# Finding the biaxial strain in the (10-10) plane that gives SrGaSiH (P3m1) a chosen density

The question here is at which biaxial strain in the (10-10) plane the density of SrGaSiH (P3m1) reaches 4.08 g/cm³, within 0.02 g/cm³. I answered it with rev-vdW-DF2 calculations in VASP. We were limited to runs at -2.4, -1.2, 0, +1.2 and +2.4 %.

The first calculation is at 0 %. The result is 4.17 g/cm³.

So far the result is too high. Since stretching a crystal usually lowers its density, the next setting should be +2.4 %. The run with +2.4 % gives 4.02 g/cm³.

A linear estimate from the last two runs puts the target near +1.4 %. The closest setting I can use is +1.2 %. The result there is 4.09 g/cm³.

This is within the tolerance. The search is complete.